We sought, among 12 crystals that contain tungsten, a crystal with a volume per atom of 15.94 Å³, within 0.20 Å³. The volume per atom was calculated for one candidate at a time with SevenNet-0 in SevenNet. The candidates and their known mean atomic mass are as follows.

```
candidate   structure  mean atomic mass (u)
W3Mo            Fm-3m                 161.9
CrPt2W5         P-4m2                 170.2
W3MoSi7Ge        Imm2                  76.4
NaLiCuW2O8         P1                  45.3
TaWN2            Imm2                  98.2
TiWO5            Amm2                  44.5
TaW2Mo2        I4/mmm                 148.1
WMo3            Fm-3m                 117.9
WGe2           P6_222                 109.7
TiW2           I4/mmm                 138.5
NbCuWO6            R3                  48.5
WSn2           P6_422                 140.4
```

The choice of the next candidate draws on earlier results for crystals that contain tungsten, in which a higher mean atomic mass was mostly accompanied by a larger volume per atom.

The first calculation, for NbCuWO6, yields a volume per atom of 12.37 Å³.

Since the result is too low, a candidate with a higher mean atomic mass was selected, namely WMo3 (117.9 u), which gives 16.02 Å³.

This crystal meets the requirement, and no further candidates were examined.